Protocol: the biaxial strain in the (0001) plane needed for a target extinction coefficient at 193 nm of Al3B3SbP2N3 (P31m)

I want to find the biaxial strain in the (0001) plane at which Al3B3SbP2N3 (P31m) has an extinction coefficient at 193 nm of 1.96, within 0.01. For this, I run PBEsol calculations in GPAW. The protocol allows runs at -0.75, 0, +0.75 and +1.5 % and at no other settings.

I start at +1.5 %. The result is 2.11. Because the starting setting was already at the edge of the range and its result was too high, the search can only move in one direction. I take 0 % and obtain 1.96. With this the target is met, and I close the search after two runs.